The aim is to find the biaxial strain in the (001) plane at which GaCuSi (P4/nmm) has a mean nearest-neighbour distance of 2.4439 Å, within 0.0010 Å. The mean nearest-neighbour distance is calculated with PET-MAD-S 1.6 in UPET 0.3.1. The settings at which a run can be performed are -4.5, -3, -1.5 and 0 %, and no intermediate values are available.

A first calculation at 0 % gives 2.4608 Å. So far the result is too high. It is known that stretching a crystal usually moves its atoms apart. The next setting is therefore −1.5 %, and it yields 2.4516 Å. Fitting a straight line to the last two results puts the target near −2.8 %. The run is made at −3 %, the nearest available setting, and gives 2.4441 Å. That lies within the tolerance, so no further run is needed. Total: three runs.